This section records a search among 8 crystals that contain tellurium for one with a Fermi velocity of 6.112 ×10⁵ m/s, with a tolerance of 0.070 ×10⁵ m/s. Candidates are calculated one after another with PBE using GPAW. The geometries were taken from an earlier relaxation with r2SCAN. The search is guided by the mean atomic mass, known for all candidates and given below.

```
candidate	mean atomic mass (u)
HgZnTe2 (R-3m)	130
MgZnTe2 (R-3m)	86
Cd2TeS (R-3m)	96
HgCdTe2 (P4/mmm)	142
ZnPbTe2 (R-3m)	132
ZnCdTe2 (R-3m)	108
LaTe (rock salt)	133
NaBiTe2 (P4/mmm)	122
```

In earlier results for crystals that contain tellurium, a higher Fermi velocity was mostly found where the mean atomic mass was higher. This relation, limited to crystals that contain tellurium, is used to select candidates.

First, ZnPbTe2 is calculated, giving a Fermi velocity of 5.689 ×10⁵ m/s.

The value is too low. A crystal with a higher mean atomic mass is taken next, HgCdTe2 (142 u), and gives 6.265 ×10⁵ m/s.

On a straight line through the two latest results, the target corresponds to a mean atomic mass of about 139 u. Among the remaining candidates LaTe is nearest, with 133 u. Its value is 6.078 ×10⁵ m/s.

This is the crystal sought, as its value is close enough to 6.112 ×10⁵ m/s.